## Data for Ti2NbMo3 (Cmmm): density against biaxial strain in the (001) plane

Sought: the biaxial strain in the (001) plane that gives Ti2NbMo3 (Cmmm) a density of 7.92 g/cm³, within 0.02 g/cm³. All runs were made with MACE-MPA-0 in MACE. No settings other than -2.4, -1.2, 0, +1.2 and +2.4 % were considered in the calculations.

The value obtained in the first run, at +1.2 %, is 8.00 g/cm³. The next run used +2.4 %, which gave 7.91 g/cm³. This setting was chosen on the side indicated by physics, since stretching a crystal usually lowers its density and the preceding value was too high. The target 7.92 g/cm³ is thereby reached within the tolerance, and no further runs were made.